Search over strain along [0001] under uniaxial stress for the target density of HfN (NiAs type)

This search looks for the strain along [0001] under uniaxial stress at which the density of HfN (NiAs type) comes to 14.07 g/cm³, within 0.01 g/cm³, using PBEsol in GPAW. Only the settings -2.25, -1.5, -0.75 and 0 % are available for runs.

At 0 %, the first calculation yields 13.95 g/cm³. The current result is too low, and stretching a crystal usually lowers its density. The next run therefore uses -0.75 % and yields 14.01 g/cm³. A linear estimate from the last two runs puts the target near -1.50 %. We run at -1.5 %, the closest available setting, and obtain 14.08 g/cm³. The run at -1.5 % gives 14.08 g/cm³, which meets the target of 14.07 g/cm³. The search takes three runs.